Among 10 films that contain niobium, a crystal is sought with a surface energy of 0.8 J/m², within a tolerance of 0.1 J/m². The surface energy of each candidate is calculated in turn with PBE, using VASP 6.6.1.

Previous calculations supply the following values of the mean nearest-neighbour distance for the candidates.

| candidate | crystal structure | film | mean nearest-neighbour distance (Å) |
|---|---|---|---|
| TiNbN2(001) | I4_1/amd | 4.3 Å | 2.14 |
| NbVO5(100) | Pmn2_1 | 7.4 Å | 1.74 |
| MgTaNbO6(100) | P4_2nm | 4.8 Å | 1.88 |
| Nb2SiN3(10-10) | P-3m1 | 9.9 Å | 1.93 |
| TaNbN2(010) | Pmc2_1 | 5.7 Å | 2.00 |
| TaNbAsP(11-20) | P3m1 | 8.4 Å | 2.52 |
| Zr2NbN3(10-10) | P-3m1 | 5.6 Å | 2.09 |
| NbW2(100) | I4/mmm | 4.8 Å | 2.65 |
| NbWO4(010) | Cmmm | 10.7 Å | 1.98 |
| HfNb2C3(100) | C2/m | 4.8 Å | 2.19 |

The choice is guided by a trend in earlier results for films that contain niobium: those with a larger mean nearest-neighbour distance mostly show a higher surface energy. The first calculation, for NbWO4(010), gives a surface energy of 1.2 J/m². This result is too high, so a crystal with a smaller mean nearest-neighbour distance is taken next: MgTaNbO6(100), with a mean nearest-neighbour distance of 1.88 Å. It gives 0.8 J/m². The result matches the target of 0.8 J/m², so this crystal is the one sought.